This brief records a search for the pressure that brings the volume per atom of Sn2Te6C (C222) to 43.962 Å³, to within 0.500 Å³, using PBE as implemented in the unnamed code. Only the settings 0, 1, 2 and 3 GPa are accessible to the calculations.

At 1 GPa, the initial calculation yields 42.451 Å³.

At this stage the result is too low. It is known that pressure lowers the volume per atom. The search therefore moves to 0 GPa, where the value is 44.870 Å³. Between 0 GPa and 1 GPa, two neighbouring settings, the result passes through the target of 43.962 Å³. Neither setting, however, gives a value within the tolerance, so the search finds no match. The nearest value is 44.870 Å³, obtained with 0 GPa. Interpolating linearly gives an estimate of about 0.4 GPa for the target.